The aim here is to find, among 9 films with (111) faces, one with a surface energy of 2.01 J/m² to within 0.06 J/m². Each candidate is calculated in turn using EAM in LAMMPS.

Earlier calculations give the mean nearest-neighbour distance of each candidate, as listed below.

```
candidate   crystal structure    film  mean nearest-neighbour distance (Å)
Al3Ag(111)         Cu3Au type   9.3 Å                                 2.82
Au(111)                   fcc  18.8 Å                                 2.84
Co(111)                   fcc   8.1 Å                                 2.46
W(111)                    bcc  10.9 Å                                 2.67
Ta(111)                   bcc   4.8 Å                                 2.63
Co3W(111)          Cu3Au type   8.3 Å                                 2.47
AgAu3(111)         Cu3Au type   9.4 Å                                 2.79
FePd3(111)         Cu3Au type   9.0 Å                                 2.67
Pd(111)                   fcc   9.0 Å                                 2.69
```

Among films with (111) faces, earlier results indicate that the mean nearest-neighbour distance and the surface energy tend to move in opposite directions. This is used to guide the choice.

Starting with FePd3(111), the calculation gives 1.57 J/m².

The value falls short, so we move to Co3W(111), with a smaller mean nearest-neighbour distance of 2.47 Å, and obtain 1.69 J/m².

With the result below the target, we try Co(111), whose mean nearest-neighbour distance of 2.46 Å is smaller. Its result is 2.31 J/m².

Where does this leave the search? Judging by the results and the rule used to choose candidates, the wanted mean nearest-neighbour distance lies between 2.46 Å and 2.47 Å. None of the remaining candidates sits in that window, so the search ends after three runs. The best we found was 2.31 J/m² for Co(111).